### Finding a crystal with a given volume per atom among crystals of two elements

Among 11 crystals of two elements, we look for one with a volume per atom of 16.85 Å³, within 0.40 Å³. The volume per atom is calculated for one candidate at a time with PBE in VASP. We already know the mean atomic mass of all candidates. The table lists it.

| candidate | structure | mean atomic mass (u) |
|---|---|---|
| Ga2S | C2/m | 57 |
| ZrF | CsCl type | 55 |
| GeP4 | I4/mmm | 39 |
| CaB2 | R3m | 21 |
| Sn2Se | antifluorite | 105 |
| Al6W | P4/mmm | 49 |
| ScAl | CsCl type | 36 |
| Sn3C | Im-3m | 92 |
| NaIr2 | rutile | 136 |
| Ti3H | ReO3 type | 36 |
| Y2F | Pn-3m | 66 |

The choice of candidates is guided by what earlier results show for crystals of two elements: a higher mean atomic mass usually comes with a larger volume per atom. Starting with CaB2, we find a volume per atom of 13.12 Å³. The last result lies below the target, which calls for a higher mean atomic mass. The candidate Al6W, at 49 u, yields 16.96 Å³. This is close enough to the target of 16.85 Å³, so this crystal is the one the search was looking for, found after two runs.